Question: which of 8 films that contain sodium reaches an ionisation energy of 4.5 eV, within 0.1 eV? Candidates are taken one by one and calculated with HSE06@PBE in GPAW. The crystal structures were relaxed beforehand with PBE, a different method from the one used for these values.

Earlier calculations give the following values of band gap for the candidates.

```
candidate,crystal structure,film,band gap (eV)
K2NaAlAs2(010),Ibam,7.6 Å,1.166
Na2SO4(001),Fddd,6.2 Å,6.326
CsNaCl2(11-20),R-3m,6.7 Å,5.211
RbNaICl(110),P4mm,12.9 Å,4.755
NaSbSeS(11-20),R3m,4.1 Å,2.539
Na2HgO2(100),I4/mmm,3.5 Å,3.180
NaLaSeO(11-20),R3m,12.0 Å,2.618
Na2TaNbO6(11-20),R-3,11.1 Å,4.630
```

For films that contain sodium, earlier results suggest that band gap and ionisation energy rise together: a larger band gap usually means a higher ionisation energy. This is how the candidates are chosen.

For CsNaCl2(11-20), the first candidate, the result is 6.5 eV. Above the target. Next is Na2HgO2(100), with a band gap of 3.180 eV, which is smaller. The calculation gives 4.5 eV. This crystal is the one that was looked for, so the search stops here.